The question to be answered is at which strain along [110] under uniaxial stress the band gap of GaPb2SbO6 (P4/mmm) reaches 0.523 eV, within 0.007 eV. It is answered by calculations with PBEsol in VASP. The settings at which a calculation may be performed are restricted to 0, +0.75, +1.5 and +2.25 %.

At 0 %, the calculation yields 0.651 eV. At the first setting, which lies at one end of those available, the value is too high. It follows that the next candidate is +0.75 %. This run gives 0.630 eV. Since the last step did not go far enough, +1.5 % is tried next, in the same direction. The result is 0.586 eV. If the last two points are joined by a straight line, the target is met at roughly +2.57 %. At +2.25 %, the nearest setting that can be used, the result is 0.518 eV. This is within the tolerance, and the search is ended.